Which of 12 films with (001) faces that contain palladium has a work function of 5.06 eV, within 0.03 eV? We calculate the work function for one candidate at a time, with r2SCAN in the unnamed plane-wave code. From earlier calculations we already know the mean nearest-neighbour distance for each candidate:

| candidate | crystal structure | film | mean nearest-neighbour distance (Å) |
|---|---|---|---|
| Cu2Ag2PdSn(001) | – | 13 Å, Pd at the surface | 2.6812 |
| Ni3PdSi4(001) | – | 11 Å, Pd at the surface | 2.2767 |
| PdTe2(001) | Pa-3 | 16.7 Å | 2.7294 |
| Au2Pd(001) | I4/mmm | 18.1 Å | 2.8034 |
| PdSi(001) | – | 12 Å, Si at the surface | 2.4226 |
| Pd4Si3Ge(001) | – | 12 Å, Ge at the surface | 2.4252 |
| AlPd16Si(001) | – | 8 Å, Si at the surface | 2.5380 |
| AlPd4Si3(001) | – | 12 Å, Al at the surface | 2.4243 |
| Pd(001) | fcc | 7.8 Å | 2.7431 |
| V4Pd5(001) | I4/mmm | 3.7 Å | 2.4416 |
| AlInPd16(001) | – | 8 Å, In at the surface | 2.6942 |
| NiPdSi2(001) | P2_1/m | 11.8 Å | 2.3068 |

We can use a trend from earlier results: in films with (001) faces that contain palladium, a larger mean nearest-neighbour distance usually comes with a larger work function. Candidate one is Pd4Si3Ge(001), and its work function is 4.57 eV. This lies below the target. A crystal with a larger mean nearest-neighbour distance comes next, namely PdTe2(001) (2.7294 Å), and the result is 4.73 eV. The result is below the target, so we move to a larger mean nearest-neighbour distance. The crystal Au2Pd(001), at 2.8034 Å, gives 5.19 eV. A straight line through the last two results puts the target at a mean nearest-neighbour distance of about 2.7825 Å. Of the crystals left, Pd(001) (2.7431 Å) comes nearest, and it gives 5.08 eV. This crystal meets the target within the tolerance, and the search ends after four runs.